Here I determine the pressure at which Co4Si3Ge (R3) reaches a mean nearest-neighbour distance of 2.3093 Å, within 0.0020 Å, by calculation with PBEsol in VASP 6.6.1. Runs are only possible at 0, 3, 6 and 12 GPa.

I start at 0 GPa, which gives 2.3133 Å. The result is too high. I know that pressure usually brings the atoms closer together, so the next setting is 6 GPa. It gives 2.2986 Å. A linear estimate from the last two runs puts the target at about 1.6 GPa. I use the nearest setting, 3 GPa, and obtain 2.3057 Å. Since 0 GPa and 3 GPa are adjacent settings whose results straddle the target of 2.3093 Å, and both fall outside the tolerance, no setting succeeds. I report 3 GPa as the closest, with 2.3057 Å, and an interpolated estimate of about 1.6 GPa.